Searching crystals that contain oxygen for a target mean nearest-neighbour distance

Using MACE at the MACE-MPA-0 level, I search 13 crystals that contain oxygen for a mean nearest-neighbour distance of 2.313 Å, with a tolerance of 0.020 Å, calculating one candidate at a time. For guidance, the table below gives the known mean atomic mass of each candidate.

| candidate | structure | mean atomic mass (u) |
|---|---|---|
| ZnIn2SnO6 | R3 | 50.97 |
| Ca8Sb4H2O | I4/mmm | 55.05 |
| MgCdO2 | R-3m | 42.18 |
| Ti2MoSnO8 | Immm | 36.53 |
| Sc3TaO7 | C222_1 | 38.89 |
| KGdSn2O6 | P4/mmm | 52.98 |
| MgBe3O4 | Cm | 14.42 |
| Hf2TaGeO8 | Pmm2 | 61.55 |
| Sr2ZrHfO6 | I4/m | 54.09 |
| LaAgO3 | cubic perovskite | 58.96 |
| ZrSn2Pb3O9 | Cmmm | 72.95 |
| HfTa3Se7O | Pmm2 | 107.51 |
| AgAuO2 | P-3m1 | 84.21 |

Earlier results for crystals that contain oxygen show that those with a higher mean atomic mass mostly have a larger mean nearest-neighbour distance. I use this trend to guide the choice of the next candidate.

I begin with Sc3TaO7 and find a mean nearest-neighbour distance of 2.029 Å.

The value lies below the target, so I select ZrSn2Pb3O9, with a higher mean atomic mass of 72.95 u. I find 2.189 Å.

A linear estimate from the last two points gives a mean atomic mass of about 99.35 u. I therefore calculate HfTa3Se7O, with 107.51 u the closest remaining, and get 2.427 Å.

The last two results, joined by a straight line, place the target at a mean atomic mass of roughly 90.96 u. I take AgAuO2, whose mean atomic mass of 84.21 u is closest, and obtain 2.323 Å.

The value agrees with 2.313 Å within the tolerance, so this crystal is the answer to the search.